Selection from crystals of four elements by cohesive energy

Among 12 crystals of four elements, the aim is a cohesive energy of 4.030 eV/atom (tolerance 0.080 eV/atom). Candidates are calculated one by one using r2SCAN in VASP 6.6.1. The crystal structures were relaxed beforehand with HSE06. The following table gives the known mean atomic mass of every candidate.

| candidate | mean atomic mass (u) |
|---|---|
| AlCdAsS (R3m) | 61.59 |
| AlB2SbP2 (P3m1) | 38.72 |
| ZnAlAsSe (R3m) | 61.56 |
| AgTeCN (R3m) | 65.37 |
| LiAgB2O4 (I-4) | 25.05 |
| MgZnC2N4 (P2/m) | 21.22 |
| LiAgB2S4 (I-4) | 33.08 |
| ZnInAsTe (R3m) | 95.68 |
| AlB2SbAs2 (P3m1) | 53.37 |
| AgCSN (R3m) | 41.49 |
| ZnAlSbSe (R3m) | 73.27 |
| LiAgB2Se4 (I-4) | 56.54 |

Guided by earlier results for crystals of four elements, in which the cohesive energy is mostly lower where the mean atomic mass is higher, the search proceeds accordingly.

Starting with LiAgB2S4, we obtain a cohesive energy of 4.192 eV/atom.

Too high: the next candidate needs a higher mean atomic mass. AlB2SbP2, at 38.72 u, yields 4.279 eV/atom.

Against expectation, the value for AlB2SbP2 moved away from the target, showing that mean atomic mass is not all that counts. Since the value lies above the target, we choose AgCSN, a crystal with a higher mean atomic mass (41.49 u). It returns 4.308 eV/atom.

AgCSN departs from the rule of thumb, as its result lies further from the target. Factors beyond mean atomic mass play a role. Since the value lies above the target, we choose AlB2SbAs2, a crystal with a higher mean atomic mass (53.37 u). It returns 3.993 eV/atom.

The search concludes with this crystal, which matches the target.